The task: find the strain along [100] under uniaxial stress at which GaS (Pnnm) has a band gap of 2.794 eV, give or take 0.008 eV. Calculations with RS-DDH, run in VASP, will answer it. For the geometry, the structures were taken as relaxed earlier with r2SCAN. Before you choose, check which settings are available. The calculations exist only for -1, 0, +1 and +2 %.

Our first try is at +2 %, and it gives 2.676 eV. At this point the search has one direction open: the first run used an end setting and its value was too low. So +1 % is next, and it gives 2.727 eV. From the last two runs, a linear estimate puts the target at roughly -0.3 %. We take 0 %, the nearest available setting, and obtain 2.796 eV. Here the result matches the target of 2.794 eV within the tolerance, and the search ends.